We want to find the strain along [001] under uniaxial stress at which Zn2Cd3Se2S3 (Cm) has a band gap of 0.87 eV, give or take 0.01 eV. To get there we run PBEsol calculations in VASP. The list of possible settings is short: 0, +0.75, +1.5 and +2.25 %. Nothing outside that list can be run.

A first run at 0 % gives 0.97 eV. Starting at the edge of the available settings gave a value above what we want. Nothing lies past that edge, so the search can only continue inward, with +1.5 %. That run gives 0.91 eV. If we draw a straight line through the last two points, it hits the target near +2.50 %. So we run at +2.25 %, the closest available setting, and get 0.87 eV. That is within the tolerance, and the search stops after three runs.